### Finding the biaxial strain in the (001) plane that gives AlP (zinc blende) a chosen minimum direct gap

We searched for the biaxial strain in the (001) plane that gave AlP (zinc blende) a minimum direct gap of 2.646 eV, within 0.020 eV. The calculations used LDA (VWN) in FLEUR MaX-R8.1. A prior relaxation with PBEsol supplied the crystal structures. Runs were possible only at -1.5, 0, +1.5 and +3 %.

The first run was at -1.5 %. It gave 3.129 eV. The first run had used the setting at one end of the range. Its result was too high. Only settings on one side were left. The next was 0 %. It gave 3.059 eV. The last step went the right way but not far enough. The next run was at +3 %. It gave 2.633 eV. The result was close enough to the target of 2.646 eV. The search ended after three runs.